# Screening films with (001) faces for a target ionisation energy

The goal is to find, among 9 films with (001) faces, a crystal with an ionisation energy of 5.433 eV. A deviation of 0.100 eV is accepted. The ionisation energy of each candidate is computed separately with HSEsol in VASP. Structural relaxation was done separately, using r2SCAN. The band gap of each candidate is known from earlier calculations. The values are listed below.

\begin{tabular}{lrrr}
\hline
candidate & crystal structure & film & band gap (eV) \\
\hline
BeO(001) & P4\_2/mnm & 8.1 Å & 7.0 \\
TiO2(001) & Pnma & 18.1 Å & 4.1 \\
MgTe(001) & rock salt & 14.9 Å & 1.1 \\
CaTiO3(001) & Pnma & 8.0 Å & 3.7 \\
MgZnO2(001) & I4\_1/amd & 4.3 Å & 2.8 \\
Ta2O5(001) & C2/c & 10.7 Å & 4.3 \\
ScGaO3(001) & Pnma & 10.0 Å & 4.4 \\
YWN3(001) & C2/c & 11.6 Å & 2.6 \\
YbS(001) & rock salt & 11.3 Å & 2.9 \\
\hline
\end{tabular}

Among films with (001) faces, a larger band gap mostly goes with a higher ionisation energy. The search uses this rule to choose the next candidate.

The first candidate is ScGaO3(001). Its ionisation energy comes out as 7.487 eV.

Too high, so we move to a smaller band gap. The candidate is YWN3(001), at 2.6 eV. The calculation yields 6.285 eV.

From a linear estimate through the last two points, the target lies at a band gap of about 1.3 eV. MgTe(001), at 1.1 eV, comes closest and returns 5.454 eV.

This is the crystal that was looked for. No further candidates need to be checked.